Task: find the share of Al replaced by Ga at which the mean nearest-neighbour distance of Al2O3 (R-3c) reaches 1.8861 Å, within 0.0030 Å. Calculations use LDA in ABINIT. The calculations cover 0, 25, 50, 75 and 100 %. No other settings are available.

Run 1 at 25 % gives 1.8510 Å. Too low, and one point cannot show the trend. Second run at 0 %: 1.8399 Å. Wrong direction. We move to the other side, to 50 %. Result: 1.8628 Å. The step was too small. Going further, to 75 %, gives 1.8847 Å. 1.8847 Å at 75 % is close enough to 1.8861 Å. The search ends after four runs.